Target: a density of states near the Fermi level of 0.72 states/eV per atom (within 0.01 states/eV per atom) for YIr (CsCl type). The share of Ir replaced by Cu is varied and each setting is calculated with PBEsol in VASP. Calculations are available only at 0, 25, 50, 75 and 100 %.

First run: 0 %, giving 0.43 states/eV per atom. Because the first run, at the end of the range, gave too low a value, all remaining candidates lie on one side. The next is 50 %, with a result of 0.61 states/eV per atom.

A linear estimate through the last two points gives about 81 %, so the next run is at 75 %. It yields 0.67 states/eV per atom. Drawing a straight line through the last two runs puts the target near 96 %. The closest available setting is 100 %, which gives 0.72 states/eV per atom. This satisfies the tolerance. No more settings are tried.